This entry follows a search among 11 crystals of three elements for a volume per atom of 18.9 Å³, to within 0.8 Å³. Each candidate was calculated in turn with PBEsol in VASP 6.6.1.

Below are the candidates with their mean atomic mass, a property known in advance.

```
candidate  structure  mean atomic mass (u)
Ba2IrO4       I4/mmm                  75.8
ZrNbB4        P6/mmm                  37.9
CaMgF4         F-43m                  23.4
HfSiSe        P4/nmm                  95.2
CsPbP         P4/nmm                 123.7
GaAlN2        Pmn2_1                  31.2
ZrSi2Sb4       P-42m                  90.6
Nb2AlC      P6_3/mmc                  56.2
Lu2MgH6        P-3m1                  42.3
Mg4H7F          Imm2                  10.3
Sr2PbSe3       P-3m1                 103.2
```

Among crystals of three elements, a higher mean atomic mass has mostly gone with a larger volume per atom in earlier results, and the search uses this.

A first calculation for ZrSi2Sb4 yields a volume per atom of 29.8 Å³.

Above the target, so the search turns to a lower mean atomic mass. For Lu2MgH6, with a mean atomic mass of 42.3 u, the result is 9.3 Å³.

Drawing a straight line through the two most recent results gives a mean atomic mass of roughly 64.9 u. Among those left, Nb2AlC (56.2 u) is nearest, and its result is 14.3 Å³.

A straight line through the last two results puts the target at a mean atomic mass of about 69.0 u. Of the crystals left, Ba2IrO4 comes nearest (75.8 u), and it gives 15.2 Å³.

The search aimed at 18.9 Å³ and ends here without a hit. The results so far, together with the rule used to choose candidates, put the mean atomic mass of the wanted crystal between 75.8 u and 90.6 u. No untried candidate lies in that window. Of the crystals computed, Ba2IrO4 came closest, with 15.2 Å³.